A search of crystals that contain cadmium for a prescribed formation energy

Among 15 crystals that contain cadmium, one is sought whose formation energy equals −1.3300 eV/atom to within 0.0900 eV/atom. Candidates are calculated in turn with PBEsol, using VASP. For each of the candidates, the mean nearest-neighbour distance is already known from previous calculations and is shown below.

| candidate | structure | mean nearest-neighbour distance (Å) |
|---|---|---|
| CdGeBiP | R3m | 2.5556 |
| ZnCd5TeSe5 | Cm | 2.5875 |
| HfCd2SiO6 | Cm | 1.9530 |
| Mg3Zn2CdTe6 | P3m1 | 2.7108 |
| CdIr4 | R-3m | 2.6956 |
| ZnCd3S4 | Pm | 2.4340 |
| CdHg4Te4Se | P1 | 2.7396 |
| MgZn4Cd3O8 | R-3m | 2.1793 |
| Sr2InCdHg4 | R-3m | 3.1815 |
| Sc2Zn2CdO6 | R3m | 2.0218 |
| In2CdSnO6 | P-6m2 | 2.0784 |
| KCdI2Br | P4/mmm | 3.0629 |
| GaCd2AgS4 | I-42m | 2.3738 |
| Cd4SnTeS4 | R3m | 2.7540 |
| Cd3Hg3Te5Se | Cm | 2.7597 |

Earlier results for crystals that contain cadmium show that those with a larger mean nearest-neighbour distance mostly have a higher formation energy. This guides the choice of candidates.

The first calculation concerns CdIr4, and the result is 0.1156 eV/atom. Since the value is too high, HfCd2SiO6 is calculated next, its mean nearest-neighbour distance (1.9530 Å) being smaller. The result is −2.2036 eV/atom. The last two results, joined by a straight line, suggest a mean nearest-neighbour distance of about 2.2327 Å. Among the candidates not yet calculated, MgZn4Cd3O8 (2.1793 Å) is closest. It gives −1.3926 eV/atom. Its value lies within the tolerance, and this crystal is accordingly the one that was sought. The search required three runs.